# Selection from crystals of space group P3m1 for a given bulk modulus

10 crystals of space group P3m1 are candidates. Target bulk modulus: 195.15 GPa, within 6.00 GPa. Each is calculated in turn with PET-OMat-S in UPET 0.3.1.

Volume per atom for each candidate, from earlier calculations:

| candidate | volume per atom (Å³) |
|---|---|
| Fe2NCl | 13.3 |
| AlRh | 14.4 |
| MnCoRu2 | 12.3 |
| Co3Ni5Si2Ge2 | 11.3 |
| CdSnSb2 | 36.5 |
| Mg5HgS6 | 23.7 |
| ScAlIn2As4 | 27.9 |
| ZnCd3Te2Se2 | 31.4 |
| AlGa2In3Sb6 | 33.3 |
| AlBP2 | 16.1 |

In earlier results for crystals of space group P3m1, the bulk modulus is mostly lower when the volume per atom is larger. This is used to pick candidates.

First candidate: AlGa2In3Sb6, bulk modulus 39.70 GPa.

The result is too low, so AlRh follows, its volume per atom smaller at 14.4 Å³. Result 139.05 GPa.

That is too low, so the next candidate has a smaller volume per atom: Co3Ni5Si2Ge2, with 11.3 Å³. It gives 196.58 GPa.

This crystal meets the target of 195.15 GPa within tolerance. Search ends.